# Finding the pressure that gives GeO2 (rutile) a set band gap

The aim is to find the pressure that gives GeO2 (rutile) a band gap of 1.762 eV, to within 0.030 eV. We run calculations with TPSS in VASP to find it. Only the following settings are possible for the runs: 0, 3, 6, 9 and 12 GPa.

The first run is at 0 GPa. It gives 1.274 eV. The search started at one end of the range, and the result was too low. That leaves only the settings on one side. I chose 6 GPa for the next run. The result was 1.568 eV. The last two runs give a linear estimate of about 10.0 GPa. The nearest available setting is 9 GPa. It gives 1.709 eV. The result moved toward the target but fell short. We take a further step, to 12 GPa, and get 1.847 eV. The search ends without a match. The target is 1.762 eV. The results for 9 GPa and 12 GPa lie on either side of it, but neither is close enough. The best is 9 GPa, which gave 1.709 eV. Linear interpolation puts the target at about 10.2 GPa.